Adjusting the mean nearest-neighbour distance of CoNi2IrSi4 (Pm) by varying the biaxial strain in the (001) plane

Here the aim is to adjust the biaxial strain in the (001) plane until the mean nearest-neighbour distance of CoNi2IrSi4 (Pm) comes within 0.0020 Å of 2.3270 Å. Each run is a calculation with PBE in CP2K 2026.2. The calculations can be carried out only at the following settings: -3, -1.5, 0, +1.5 and +3 %.

We begin at 0 % and obtain 2.3169 Å.

The current value is too low. From physics we expect the following: stretching a crystal usually moves its atoms apart. Following this, we continue with +3 % and obtain 2.3366 Å.

A linear estimate from the last two runs places the target near +1.5 %. The closest setting we can use is +1.5 %, and there the result is 2.3273 Å.

This lies within the tolerance, and we stop the search at this point.